Matching the minimum optical phonon frequency to a target across crystals of space group R3m

Which of 11 crystals of space group R3m has a minimum optical phonon frequency of 18.0 cm⁻¹, within 2.0 cm⁻¹? The minimum optical phonon frequency is calculated with SevenNet-l3i5 in SevenNet 0.13.0, one candidate at a time. Previous calculations provide the mean nearest-neighbour distance for each candidate, shown in the table.

\begin{tabular}{lr}
\hline
candidate & mean nearest-neighbour distance (Å) \\
\hline
TiMoC & 2.103 \\
Ga7As5N2 & 2.252 \\
GaIn4As5 & 2.623 \\
RbLiTa2O6 & 2.030 \\
GaCuO2 & 1.912 \\
GaIn3Sb2As2 & 2.689 \\
Al3BSb3As & 2.488 \\
Zn5Te4S & 2.580 \\
Al2GaInP4 & 2.398 \\
Zr4SeS7 & 2.592 \\
SnPb3 & 2.996 \\
\hline
\end{tabular}

Guide for the choice: in earlier results for crystals of space group R3m, the minimum optical phonon frequency was mostly lower where the mean nearest-neighbour distance was larger.

Zn5Te4S comes first and gives 29.7 cm⁻¹. The value exceeds the target, so the next candidate has a larger mean nearest-neighbour distance. GaIn4As5, at 2.623 Å, gives 32.0 cm⁻¹. With GaIn4As5 the result moved the wrong way, which shows that the mean nearest-neighbour distance does not account for everything. Since that is too high, GaIn3Sb2As2, with a larger mean nearest-neighbour distance of 2.689 Å, is next. Result: 17.3 cm⁻¹. This is the crystal that was looked for. Total: three runs.